## The biaxial strain in the (0001) plane at which GaGe2SbTe5 (P3m1) reaches the wanted density

To find the biaxial strain in the (0001) plane at which GaGe2SbTe5 (P3m1) has a density of 6.36 g/cm³ (within 0.01 g/cm³), I did a series of rev-vdW-DF2 runs with VASP 6.6.1. The set-up only allows runs at -2.4, -1.6, -0.8 and 0 %, so I can't check any intermediate values.

To begin with I did a run at 0 % and got 6.33 g/cm³. So far the value had come out too low. As stretching a crystal usually lowers its density, the sensible next step was −0.8 %, and that run gave 6.38 g/cm³. None of the available settings gets within the tolerance. The target of 6.36 g/cm³ sits between the results for −0.8 % and 0 %, adjacent settings, and the better of them is −0.8 % with 6.38 g/cm³. A linear interpolation suggests the target would be reached at about −0.48 %.